A target minimum direct gap among crystals that contain nitrogen

Which of 9 crystals that contain nitrogen reaches a minimum direct gap of 3.96 eV, within 0.10 eV? TPSS calculations in VASP test one candidate at a time. The geometries used here were relaxed with PBEsol beforehand.

The mean atomic mass of each candidate is already known:

| candidate | structure | mean atomic mass (u) |
|---|---|---|
| MgZrAl4N6 | Cm | 25.6 |
| MgAl4GeN6 | Cm | 24.1 |
| AlN | wurtzite | 20.5 |
| AlGaB2N4 | Cm | 21.8 |
| Ga2InN3 | Cmc2_1 | 49.4 |
| Si3Ge3N8 | Pm | 29.6 |
| Si3N4 | P6_3/m | 20.0 |
| Sc5GaN6 | P2/m | 31.5 |
| ScGaIn2N4 | R3m | 50.0 |

For crystals that contain nitrogen, earlier results suggest that the minimum direct gap is mostly smaller where the mean atomic mass is higher, so the choice follows the mean atomic mass. The search starts with MgAl4GeN6, which gives 3.28 eV. To go up, the next choice is Si3N4, whose mean atomic mass of 20.0 u is lower. It gives 4.64 eV. The linear estimate from the last two results is a mean atomic mass of about 22.1 u. The closest remaining candidate is AlGaB2N4, at 21.8 u: 3.94 eV. With this result the search has found its crystal, after three runs.